### Tuning the linear thermal expansion coefficient at 300 K of PbF2 (fluorite) by varying the share of Pb replaced by Cd

Using PBEsol in VASP, we searched for the share of Pb replaced by Cd at which the linear thermal expansion coefficient at 300 K of PbF2 (fluorite) came to 24.1 ×10⁻⁶/K, within 0.4 ×10⁻⁶/K. For this question, the available settings were 0, 25, 75 and 100 %, and each run used one of these values.

The first setting tried was 100 %, and the result was 17.5 ×10⁻⁶/K. Since the first run had been at the end of the available settings and its value was too low, the remaining candidates all lay on one side. Running 75 % next gave 20.2 ×10⁻⁶/K.

A linear estimate from the last two runs put the target at about 39 %. The closest setting available was 25 %, and the run there gave 24.1 ×10⁻⁶/K. The result was within the tolerance, and the search ended here after three runs.

For reference, the runs from this section were collected in the following table in the order they were made.

| share replaced (%) | linear thermal expansion at 300 K (×10⁻⁶/K) |
|---|---|
| 100 | 17.5 |
| 75 | 20.2 |
| 25 | 24.1 |